# Screening crystals that contain calcium by formation energy

The task was to find, among 14 crystals that contain calcium, one whose formation energy was -1.680 eV/atom within 0.080 eV/atom. Candidates were calculated one at a time with SevenNet-0 in SevenNet. For guidance, the mean atomic mass was already available for every candidate, as listed.

```
candidate,structure,mean atomic mass (u)
BaCaNb2O6,P4/mmm,45.92
CaMg2CdS4,Cm,41.17
CaTe2,Pa-3,98.43
CaLi2Ta2O7,I4/mmm,43.99
CaLaAlO4,I4mm,38.57
CaCd2PbO4,P4/mmm,67.01
CaCu2Sn2,I4/mmm,80.92
CaSe3,Pmm2,69.25
Ca3CdCu2O6,P2/m,37.98
CaMgAsBr,Pmm2,54.80
Ca2GaAuO4,P4/mmm,51.36
Ca2TaGaO6,I4/m,42.68
BaCaMgTeO6,F-43m,42.53
CaZrSb2,R-3m,93.71
```

Among crystals that contain calcium, earlier results had shown that the formation energy was mostly higher where the mean atomic mass was higher. We used this to pick candidates.

We started with CaCd2PbO4, which gave -1.295 eV/atom. To bring the value down, we picked Ca2GaAuO4, with a lower mean atomic mass of 51.36 u, and obtained -1.713 eV/atom. With this result the crystal was identified, and the search was complete.